# Tuning the volume per atom of Cu5AuSn2 (Amm2) by biaxial strain in the (010) plane

At which biaxial strain in the (010) plane does the volume per atom of Cu5AuSn2 (Amm2) reach 14.76 Å³, within 0.01 Å³? We answered this with calculations using PBEsol in VASP. Calculations are available only at -0.5, 0, +0.5 and +1 %, so the answer is limited to these settings.

The first run, at +0.5 %, gives 14.82 Å³. So far the result is too high. Because stretching a crystal usually gives it more volume, the search continued with −0.5 % and obtained 14.70 Å³. A straight line through the last two runs reaches the target at about 0.00 %. The nearest available setting is 0 %, which gives 14.76 Å³. The target, 14.76 Å³, is thus reached within the tolerance after three runs, and the search ends.